To find out at which biaxial strain in the (0001) plane the band gap of SiO2 (P3_221) equals 7.62 eV within 0.01 eV, a series of HSE06@PBE runs was made in GPAW 26.7.0. These calculations start from structures that were relaxed with PBEsol beforehand. The available runs cover -2, -1, 0, +1 and +2 %, and nothing in between or beyond.

The search begins at 0 %, with a result of 7.67 eV. Too high so far. To see which way the value moves, we add a run at -2 %, which gives 7.78 eV. The last two points, joined by a straight line, hit the target at about +0.9 %. At +1 %, the nearest setting on offer, the result is 7.62 eV. This is close enough to the target of 7.62 eV, and the search ends after three runs.

For reference, this is the full set of runs, in the order in which we made them.

| strain (%) | band gap (eV) |
|---|---|
| 0 | 7.67 |
| -2 | 7.78 |
| 1 | 7.62 |